# Picking one of the crystals that contain zirconium by its linear thermal expansion coefficient at 300 K

The task was to find a crystal with a linear thermal expansion coefficient at 300 K of 5.83 ×10⁻⁶/K, within 0.30 ×10⁻⁶/K, among 14 crystals that contain zirconium. Calculations used PET-OMAD-S in UPET, one crystal after another.

The Debye temperature of every candidate was already known from earlier calculations. Here they are.

```json
[
  {"candidate": "ZrTi2C3 (Immm)", "elastic Debye temperature (K)": 764},
  {"candidate": "Zr2Fe (I4/mcm)", "elastic Debye temperature (K)": 237},
  {"candidate": "ZrNbC2 (P4/mmm)", "elastic Debye temperature (K)": 666},
  {"candidate": "ZrInNi2 (Heusler)", "elastic Debye temperature (K)": 335},
  {"candidate": "Zr3Hg (Pm-3n)", "elastic Debye temperature (K)": 290},
  {"candidate": "ZrB2 (P6/mmm)", "elastic Debye temperature (K)": 863},
  {"candidate": "ZrBeSi (P6_3/mmc)", "elastic Debye temperature (K)": 655},
  {"candidate": "Zr4CN3 (Pm-3m)", "elastic Debye temperature (K)": 637},
  {"candidate": "ZrHfGe2O8 (I-4)", "elastic Debye temperature (K)": 544},
  {"candidate": "ZrNb3C4 (Pm-3m)", "elastic Debye temperature (K)": 653},
  {"candidate": "ZrTi2C3 (I4/mmm)", "elastic Debye temperature (K)": 783},
  {"candidate": "ZrOs (CsCl type)", "elastic Debye temperature (K)": 338},
  {"candidate": "ZrAlCu2 (Heusler)", "elastic Debye temperature (K)": 324},
  {"candidate": "Zr3InN4 (Pm-3m)", "elastic Debye temperature (K)": 562}
]
```

For crystals that contain zirconium, earlier data linked Debye temperature and linear thermal expansion coefficient at 300 K. A higher Debye temperature mostly came with a smaller linear thermal expansion coefficient at 300 K. That guided which candidate we tried.

A first calculation on Zr2Fe gave a linear thermal expansion coefficient at 300 K of 7.38 ×10⁻⁶/K. Too high. The next candidate needed a higher Debye temperature. ZrInNi2 had 335 K and gave 13.55 ×10⁻⁶/K. ZrInNi2 did not follow the rule. Its result moved away from the target. Debye temperature alone did not decide the outcome. We continued. Since the value was above the target, the search moved to a higher Debye temperature with ZrB2, at 863 K, which gave 6.00 ×10⁻⁶/K. This was the crystal we were looking for. The search stopped.